Finding the biaxial strain in the (010) plane that gives CaMgMo2N6 (Cm) a chosen effective hole mass

For CaMgMo2N6 (Cm), we search for the biaxial strain in the (010) plane that brings the effective hole mass to 1.15 mₑ, allowing a deviation of 0.01 mₑ. All runs use SCAN in VASP. The crystal structures used here had been relaxed beforehand with r2SCAN. Only the following settings are available for runs: -2, -1, 0, +1 and +2 %.

We begin at +2 % and obtain 1.02 mₑ.

An initial calculation at the limit of the range gave a value below the target. Only settings in one direction are therefore left, and +1 % follows with 1.08 mₑ.

The linear estimate from the last two runs is about −0.2 %. The nearest setting we can use is 0 %, and it yields 1.14 mₑ.

The value falls within the tolerance, so no further runs are needed. In all, the search took three runs.